The task is to find the pressure at which Ni2Cu3AgSn2 (Amm2) has a density of 10.206 g/cm³, to within 0.050 g/cm³. I use MACE-MPA-0 in MACE for the runs. In this workflow I am limited to the settings 0, 4, 8, 12 and 16 GPa.

At 0 GPa, the first calculation yields 9.206 g/cm³. The value so far is too low. Since pressure raises the density, I moved to 8 GPa, which gave 9.782 g/cm³.

That moved toward the target without reaching it. I continue in the same direction to 12 GPa and get 10.016 g/cm³. A straight line through the last two runs reaches the target at about 15.2 GPa. The nearest available setting is 16 GPa, which gives 10.228 g/cm³. The search is complete after four runs, as the result falls within the tolerance.